Crystals that contain strontium and their band gaps: finding a match

We're looking among 11 crystals that contain strontium for one with a band gap of 1.35 eV, give or take 0.10 eV. Each candidate is calculated with LDA in SIESTA 5.4.2, one after the other. Just so it's clear, the relaxation of the structures was done earlier, with HSE06.

We start with the mean atomic mass, which is known for all of them.

| candidate | structure | mean atomic mass (u) |
|---|---|---|
| SrO2 | Cmcm | 39.9 |
| SrZrO3 | Imma | 45.4 |
| Sr2NbAlO6 | P4/mmm | 39.1 |
| SrSnO3 | Pnma | 50.9 |
| SrCa4O5 | C2/m | 32.8 |
| Sr2HfTiO6 | I4/m | 49.8 |
| SrGe2PbO6 | Fm-3m | 53.6 |
| SrMg2As2 | P-3m1 | 57.2 |
| SrGe2PbO6 | R-3m | 53.6 |
| SrZnO2 | Pnma | 46.2 |
| SrN6 | Fddd | 24.5 |

Earlier results for crystals that contain strontium show that those with a higher mean atomic mass mostly have a smaller band gap. That gives us a way to choose the next candidate.

For the first run we take SrO2 and get 2.54 eV. The value is above the target, so we move to Sr2HfTiO6, with its higher mean atomic mass of 49.8 u. It gives 2.62 eV. The rule of thumb doesn't hold for Sr2HfTiO6: the result got further from the target, so other things matter besides the mean atomic mass. We're over the target, so the next candidate should have a higher mean atomic mass. SrMg2As2 has 57.2 u, and it comes out at 1.41 eV. So this crystal is the match, and the search ends after three runs.